## Searching over biaxial strain in the (010) plane for a target in-plane stress in SrNb2C2 (P2/m)

Using r2SCAN in VASP, I searched for the biaxial strain in the (010) plane that brings the in-plane stress of SrNb2C2 (P2/m) to -6.723 GPa, within 0.600 GPa. The settings are limited to -2, -1, +1 and +2 %, so any run has to use one of them.

The search began at -1 %, with a result of -3.091 GPa. The value so far is too high. Since more stretching needs more tensile stress, I moved to -2 %, which gave -6.357 GPa. Since this lies within the tolerance, no further runs were needed. The search took two runs in total.